At what shear strain between [001] and [010] does the minimum direct gap of Al2Ga2AsP3 (Amm2) reach 1.976 eV, within 0.010 eV? We answer this with G0W0@PBE calculations in VASP 6.6.1. The crystal structures had been relaxed beforehand with PBEsol. Only 0, +1.8, +3.6 and +5.4 % can be used as settings for the runs.

At +5.4 % the result is 1.895 eV. The opening run used the end setting and fell short. Only one side of the range is left to try, so the next run uses +1.8 %, giving 2.071 eV.

The last two points, joined by a straight line, meet the target at about +3.7 %. We used +3.6 %, the nearest setting, which gives 1.983 eV. That is within the tolerance of the target, so the search stops here.